We search for the thickness of a film with (110) faces that sets the ionisation energy of Li2S (antifluorite) to 5.932 eV within 0.008 eV. Each run uses HSE06@PBE in GPAW. The crystal structures were relaxed beforehand with PBEsol. Calculations are available only at 4, 8, 12 and 16 Å.

We begin with 8 Å, which gives 6.077 eV. The result lies above the target. A second run at 12 Å is needed to find the direction. It yields 6.099 eV.

The previous step increased the distance to the target. We therefore try 4 Å on the other side. The result is 5.934 eV. This is within the tolerance, so no further run is needed.